### Tuning the biaxial strain in the (0001) plane to reach a chosen Fermi velocity for Mo2N (R-3m)

We wanted to find the biaxial strain in the (0001) plane at which the Fermi velocity of Mo2N (R-3m) came to 4.02 ×10⁵ m/s, within 0.01 ×10⁵ m/s, and answered this with PBE calculations in VASP. Runs could be carried out only at -2.25, -1.5, -0.75 and 0 %, so the search was restricted to these settings.

The first run, at 0 %, gave 3.97 ×10⁵ m/s.

With the first run at the end of the available range and its result too low, every remaining candidate lay on one side. We took −1.5 % next and obtained 4.03 ×10⁵ m/s. With the result inside the tolerance around the target of 4.02 ×10⁵ m/s, the search finished after two runs.